Target: a formation energy of -0.40 eV/atom ± 0.10 eV/atom, among 13 crystals that contain gallium. Each formation energy is calculated individually with PBEsol in VASP 6.6.1.

The table lists the volume per atom of each candidate, taken from earlier calculations.

```
candidate      structure  volume per atom (Å³)
YGaO3               Pnma                10.941
Ga2In4SbAs2P3         Cm                25.759
Al5GaAg6O12        P-31m                11.113
AlGaIn4N6             Pc                13.938
GdGa3O6               Cm                12.103
Ga6PN5                Cm                12.614
LuYGa2O6            Imm2                10.935
Al2Ga3Sb4As           Cm                27.596
GaB3As2N2           Amm2                11.242
AlGaB2N4            Amm2                 8.208
Ga5InAs6              R3                23.539
VGaPt2           Heusler                14.604
GaIn3As4           Pm-3m                21.723
```

For crystals that contain gallium, earlier results link a larger volume per atom to a higher formation energy in most cases. This trend guides which candidate is tried next. Starting with Al5GaAg6O12, we obtain a formation energy of -1.94 eV/atom. Too low. The next candidate, GaIn3As4, has a larger volume per atom of 21.723 Å³ and gives -0.03 eV/atom. Since the value is too high, we choose VGaPt2, whose volume per atom is smaller at 14.604 Å³. The result is -0.39 eV/atom. With this result, the sought crystal is found and the search is complete.